The aim here is to find the pressure at which Si7Ge (Cmm2) has a density of 2.470 g/cm³, to within 0.006 g/cm³. The runs were done with GFN1-xTB in tblite. Bear in mind that we can only look at 0, 1.5, 3 and 4.5 GPa, since those are the settings for which runs can be done here.

At 0 GPa, the starting point, the result is 2.389 g/cm³.
The value so far is too low. Since pressure raises the density, the next setting to try is 3 GPa, which gives 2.474 g/cm³.
This is within the tolerance of the target, so the search stops here after two runs.